The aim is to find the shear strain between [110] and [001] at which the mean nearest-neighbour distance of SnO2 (Pa-3) reaches 2.0751 Å, within 0.0009 Å. This is determined by calculations with r2SCAN in VASP. Results may be obtained at 0, +1.12, +2.25 and +3.38 %, but not at intermediate or other settings.

Starting at 0 %, the calculation gives 2.0865 Å. At the limit of the range the value obtained was higher than required. The search therefore moves inward to +2.25 %, for which the calculation gives 2.0772 Å. The direction was correct, though the step was too small. At +3.38 %, further along, the result is 2.0726 Å. No available setting met the tolerance. The target of 2.0751 Å lies between the results for the neighbouring settings +2.25 % and +3.38 %, but neither falls within the tolerance. The closer of the two is +2.25 %, with 2.0772 Å. Linear interpolation between the two results places the target at about +2.8 %.